Search over biaxial strain in the (001) plane for a target volume per atom in SrZrO3 (Pnma)

Goal: find the biaxial strain in the (001) plane at which SrZrO3 (Pnma) has a volume per atom of 14.291 Å³ within 0.020 Å³, using rigid-ion Morse calculations in LAMMPS. Sampling is restricted to 0, +0.75, +1.5 and +2.25 %, with nothing in between.

The search begins at 0 %, with a result of 14.027 Å³. It is known that stretching a crystal usually gives it more volume. With the current value too low, that points to +0.75 %, and the run there gives 14.152 Å³.

From the last two results, a straight line suggests roughly +1.58 %. The nearest choice is +1.5 %, which gives 14.278 Å³. This falls within the tolerance, so the search for 14.291 Å³ ends with three runs.